The goal was to find, among 12 films that contain oxygen, a crystal with an electron affinity of 6.45 eV, give or take 0.20 eV. Candidates were calculated one by one with PBE in SIESTA. All crystal structures had been relaxed beforehand using r2SCAN. The table below shows the band gap for every candidate, taken from earlier calculations.

| candidate | crystal structure | film | band gap (eV) |
|---|---|---|---|
| BaZrO3(100) | I4/mcm | 11.9 Å | 3.50 |
| MgO(110) | zinc blende | 16.3 Å | 2.99 |
| ZrGeO4(100) | Cmmm | 13.1 Å | 1.00 |
| MgSb2O6(100) | P4_2/mnm | 4.7 Å | 1.85 |
| KNO3(11-20) | R3m | 11.0 Å | 2.91 |
| AlGaO3(010) | Cc | 5.6 Å | 3.20 |
| GeO2(110) | rutile | 6.3 Å | 1.94 |
| MgZn3Cd2O6(10-10) | P31m | 15.3 Å | 1.09 |
| NaBrO3(001) | P2_13 | 10.0 Å | 4.40 |
| Ba2TaBiO6(010) | C2/m | 12.2 Å | 2.73 |
| ZrO2(001) | P2_1/c | 7.8 Å | 3.79 |
| ScAlO3(11-20) | R3c | 10.1 Å | 3.87 |

This rule held for films that contain oxygen in earlier results: those with a larger band gap mostly had a smaller electron affinity. It shaped the order of the search.

1. AlGaO3(010) was calculated first. Its electron affinity came to 3.78 eV.
2. The result fell short, so a crystal with a smaller band gap came next. MgSb2O6(100), at 1.85 eV, gave 6.09 eV.
3. Since the value was below the target, MgZn3Cd2O6(10-10) was tried next, with a smaller band gap of 1.09 eV. The result was 4.47 eV.
4. The value for MgZn3Cd2O6(10-10) ended up further from the target, so the band gap evidently did not settle everything. The search proceeded. Since the value was below the target, ZrGeO4(100) was tried next, with a smaller band gap of 1.00 eV. The result was 6.55 eV.

This was the crystal in question, since its value lay within the tolerance of the target.